The question is at which pressure the change in volume per atom of Sr2ZrHfO6 (Pmm2) equals -6.57 %, to within 0.20 %. It is answered by PET-OMat-S calculations carried out in UPET 0.3.1. Runs are available only at the following settings: 3, 6, 9 and 12 GPa.

The first run is made at 3 GPa and gives -1.99 %. The first run used a setting at one end of the available range and gave a value above the target. Only settings on one side remain. The next run uses 6 GPa and gives -3.71 %.

From a linear estimate the target lies at about 11.0 GPa. At 12 GPa, the nearest available setting, the value is -6.70 %. This is within the tolerance, and the search ends.